Among 10 crystals of space group P4/mmm, a crystal with an elastic constant C33 of 281 GPa, within 10 GPa, is sought. Each candidate is calculated in turn with MACE-MPA-0 using MACE. Previously calculated values of volume per atom are as follows.

| candidate | volume per atom (Å³) |
|---|---|
| WMoSi2Ge2 | 14.54 |
| Cr5Mo3 | 13.37 |
| MnCuAg2 | 15.96 |
| Ta3Co2Cu | 14.47 |
| MnCo2Ni2Pt2Ru | 13.07 |
| BaCaHf2O6 | 14.33 |
| Mg4As2Se | 23.15 |
| EuZrSO2 | 18.02 |
| Sr2AlBiO6 | 13.48 |
| Sc2BiIO4 | 19.24 |

Among crystals of space group P4/mmm, those with a larger volume per atom have mostly had a lower elastic constant C33 in earlier results, and the search uses this as a guide.

1. The first candidate is Mg4As2Se, with a calculated elastic constant C33 of 117 GPa.
2. With the result too low, the search turns to a smaller volume per atom. Sc2BiIO4, with 19.24 Å³, gives 150 GPa.
3. The result is too low. The next candidate, MnCuAg2, has a smaller volume per atom (15.96 Å³) and gives 112 GPa.
4. The result of MnCuAg2 did not follow the working rule and moved away from the target. Other factors besides the volume per atom are involved, and further candidates are calculated. With the result too low, the search turns to a smaller volume per atom. MnCo2Ni2Pt2Ru, with 13.07 Å³, gives 276 GPa.

This crystal therefore meets the criterion, and the search stops after four runs.